Our question concerns BaO (rock salt): which pressure yields a volume per atom of 20.6 Å³ within 0.1 Å³? We proceed by running PBEsol calculations in the unnamed code. Since calculations could be done at 0, 2, 4 and 8 GPa only, the question must be answered among these values.

The first run, at 4 GPa, gives 19.7 Å³. The value so far is too low. Since pressure lowers the volume per atom, the next setting to try is 2 GPa, which gives 20.2 Å³. Fitting a straight line to the last two runs puts the target at about 0.4 GPa. We take 0 GPa, as close as we can get, and find 20.7 Å³. We have thus reached 20.6 Å³ within the tolerance, and the search finishes here.